# Search among crystals that contain bromine for a crystal with the wanted refractive index

Aim: find among 11 crystals that contain bromine one whose refractive index is 2.31, within 0.03. Candidates are run one by one with PBEsol in Quantum ESPRESSO 7.5.

Earlier calculations give the following values of band gap for the candidates.

```
candidate      structure  band gap (eV)
RbBr         zinc blende           4.16
K4BrF3             Pm-3m           5.08
Ca2AsBr             P3m1           1.78
CsLi3Br4           Pm-3m           2.95
Li2BrCl           P4/mmm           5.54
Na6BrClO2          Fm-3m           2.01
Li4I3Br            Pm-3m           4.09
Cs2NaLaBr6         Fm-3m           4.32
Ca6As3BrCl2         P31m           1.72
LiBr            wurtzite           4.83
LiAg3Br4           Pm-3m           0.61
```

The choice is steered by earlier results for crystals that contain bromine, in which band gap and refractive index mostly move in opposite directions, a larger band gap going with a lower refractive index.

The calculation for Li2BrCl, the first candidate, gives 1.82. Too low. Moving to a smaller band gap, we try CsLi3Br4 (2.95 eV), which gives 1.75. The result for CsLi3Br4 moved away from the target, against the rule of thumb, so band gap is not all that counts. The search goes on. As the result is below the target, the next candidate should have a smaller band gap. LiAg3Br4, at 0.61 eV, comes out at 2.40. Above target, hence a candidate with a larger band gap: Ca6As3BrCl2, with 1.72 eV, giving 2.28. That matches the target of 2.31. Search closed after four runs.